## The band gap of crystals that contain gallium and the closest match to a target

The task is to find, among 13 crystals that contain gallium, one with a band gap of 5.1 eV within 0.2 eV. Candidates are calculated one by one with mBJ in VASP. The crystal structures were relaxed with r2SCAN beforehand.

The mean atomic mass of each candidate is already known:

```
candidate	structure	mean atomic mass (u)
AlGa6InN8	Cm	42.01
Al2Ga2SbAs2P	Aem2	62.00
GaIn5As6	P31m	91.11
GaAg2BiO4	P-3m1	69.80
Al3GaO6	Cm	24.67
BaHfGa2O6	P4/mmm	55.13
AlGaO3	R3m	28.94
Ga2Ge2O7	C2/c	36.06
GaSb	zinc blende	95.74
Ga2InSb3	Imm2	103.26
Ga3SbAsP	Cm	72.80
GaAlAs2	I-42d	61.64
Mg4Ga2Ag2Se3S5	P1	53.10
```

Earlier results for crystals that contain gallium show that those with a higher mean atomic mass mostly have a smaller band gap. This guides the choice among the candidates. The calculation for GaSb comes first and yields 0.8 eV. To raise the result, a crystal with a lower mean atomic mass is taken: Ga2Ge2O7 (36.06 u). Its result is 5.1 eV. This is the crystal that was looked for, and the search stops here.